Pressure as a route to a target minimum direct gap in Ba2ZnWO6 (Fm-3m)

This search looks for the pressure at which the minimum direct gap of Ba2ZnWO6 (Fm-3m) equals 3.17 eV, to within 0.01 eV. All runs are done with WC in GPAW. The crystal structures were relaxed beforehand with PBEsol. Only 0, 2, 4 and 8 GPa are possible as settings for the runs.

The search starts at 0 GPa. The result is 3.12 eV. The first result, from a setting at the edge of the range, falls short of the target. What is left lies on one side of that setting. The run with 2 GPa follows, and its result is 3.14 eV.

Drawing a straight line through the last two results puts the target near 5.0 GPa. The next run is at 4 GPa, the nearest setting available, and gives 3.17 eV. This is within the tolerance, and the search ends after three runs.